## Finding a wanted transverse speed of sound among crystals that contain arsenic

The aim is to find which of 10 crystals that contain arsenic has a transverse speed of sound of 2.36 km/s, within 0.06 km/s. The transverse speed of sound is calculated with PET-OMAD-S in UPET, one candidate at a time. For each candidate, the volume per atom has already been calculated. These values are given in the table that follows.

| candidate | volume per atom (Å³) |
|---|---|
| B3AsN2 (I-4m2) | 8.10 |
| WMoAs2P2 (Cm) | 15.62 |
| AlIn5Sb4As2 (Cm) | 31.34 |
| In3AsP2 (I-4m2) | 26.32 |
| In6Sb3As2P (P31m) | 30.82 |
| AlGa2In2As3P2 (Cm) | 23.72 |
| Al3SbAs2 (Cm) | 24.88 |
| AlGa3InAs3P2 (Cm) | 22.67 |
| Al2In2SbAs2P (Amm2) | 26.20 |
| Al2In2SbAs3 (R3m) | 27.09 |

In earlier results for crystals that contain arsenic, those with a larger volume per atom mostly had a lower transverse speed of sound. The search relies on this trend when choosing candidates.

The first calculation is made for WMoAs2P2 and yields 3.41 km/s. The result lies above the target, so the search turns to AlGa3InAs3P2, whose volume per atom of 22.67 Å³ is larger. Its calculated value is 2.76 km/s. A linear estimate from the last two results suggests a volume per atom of roughly 27.01 Å³. The closest remaining candidate is Al2In2SbAs3 (27.09 Å³), which yields 2.40 km/s. That result is within the tolerance, so this is the crystal that was sought.